Screening selenium-doped crystals by substitution energy

The goal is a substitution energy of -0.227 eV, within 0.020 eV. The candidates are 9 selenium-doped crystals. We calculate them one after the other with PET-OMAD-S, using UPET.

Here is the change in volume per atom for each candidate, taken from earlier calculations.

| candidate | crystal structure | defect | change in volume (%) |
|---|---|---|---|
| PdAs2 | Pa-3 | Se-doped, cell of 24 atoms | 0.4 |
| Ga3As2P | Imm2 | Se-doped, cell of 30 atoms | 1.2 |
| InAs | rock salt | Se-doped, cell of 32 atoms | 0.2 |
| WP2 | C2/m | Se-doped, cell of 36 atoms | 0.7 |
| SiAs2 | Pa-3 | Se-doped, cell of 24 atoms | 0.5 |
| Zn2HgS3 | P3m1 | Se-doped, cell of 36 atoms | 0.7 |
| CuS2 | Pa-3 | Se-doped, cell of 24 atoms | 1.2 |
| Ag2GeS3 | Cmc2_1 | Se-doped, cell of 48 atoms | 0.6 |
| ReMoTe2S2 | Imm2 | Se-doped, cell of 24 atoms | -1.6 |

Earlier results for selenium-doped crystals show a pattern. Those with a larger change in volume per atom mostly have a higher substitution energy. This guides our choice.

The search begins with Se-doped InAs, which gives -0.964 eV. The value is below the target. So the next crystal should have a larger change in volume per atom. Se-doped Ga3As2P has 1.2 %, and it gives -0.150 eV. This is too high. So we pick a crystal with a smaller change in volume per atom: Se-doped WP2, with 0.7 %. It gives 1.094 eV. With Se-doped WP2, we are further from the target than before. The rule of thumb is not exact, and the change in volume per atom is not the whole story. We continue. Since the value is too high, the next crystal should have a smaller change in volume per atom. The choice is Se-doped PdAs2, at 0.4 %, and it yields -0.217 eV. This matches the target of -0.227 eV. The search ends here.